## Search over biaxial strain in the (0001) plane for a wanted band gap of AlN (wurtzite)

Which biaxial strain in the (0001) plane gives AlN (wurtzite) a band gap of 4.93 eV within 0.03 eV? Runs with r2SCAN in Quantum ESPRESSO 7.5 answer this. Structures were relaxed beforehand with PBEsol. Of all settings, only -2.25, -1.5, -0.75 and 0 % can be used for runs.

At -2.25 %: 5.05 eV. With the value from the extreme setting too high, the search moves inward to -1.5 %, which gives 4.99 eV.

A straight line through the last two runs reaches the target at about -0.75 %. The nearest available setting, -0.75 %, gives 4.83 eV. The target 4.93 eV lies between the results for -1.5 % and -0.75 %, yet both miss the tolerance. The nearest is -1.5 %, at 4.99 eV. Interpolating linearly gives roughly -1.22 %.